## Picking a crystal from crystals that contain gallium by its minimum direct gap

Which of 11 crystals that contain gallium had a minimum direct gap of 2.0 eV, within 0.1 eV? To find out, we calculated the minimum direct gap of one candidate at a time, using r2SCAN+D4 in VASP. The structures used here came from an earlier relaxation with PBE.

To guide the search, we used the mean atomic mass, which was already known for all candidates. The table below gives it.

| candidate | mean atomic mass (u) |
|---|---|
| GaInP2 (Cm) | 61.62 |
| Al3GaSbAs2P (Amm2) | 56.66 |
| CaGa2P2 (P6_3/mmc) | 48.29 |
| GaInBi2O6 (P-6m2) | 69.85 |
| MgGa2O4 (R3m) | 32.54 |
| Lu2GaInO6 (P-6m2) | 63.05 |
| Li4GaIn3Se8 (R3m) | 67.11 |
| Al3GaP4 (P-43m) | 34.32 |
| MgGa2O4 (spinel) | 32.54 |
| GaIn3As2P2 (P-4m2) | 78.25 |
| AlGaIn2O6 (P-6m2) | 42.23 |

We used a trend seen in earlier results for crystals that contain gallium: those with a higher mean atomic mass mostly had a smaller minimum direct gap. This guided which candidate we picked. We started with GaInP2. Its minimum direct gap was 1.2 eV. This was too low, so next we chose a crystal with a lower mean atomic mass: CaGa2P2, whose mean atomic mass is 48.29 u. It gave 1.1 eV. Here the rule of thumb failed: the result for CaGa2P2 was further from the target than before. Other things besides the mean atomic mass played a part, so we went on. Since the value was too low, the next candidate needed a lower mean atomic mass. We took Al3GaP4 (34.32 u), which gave 2.0 eV. That was close enough, and we had found the crystal we were after.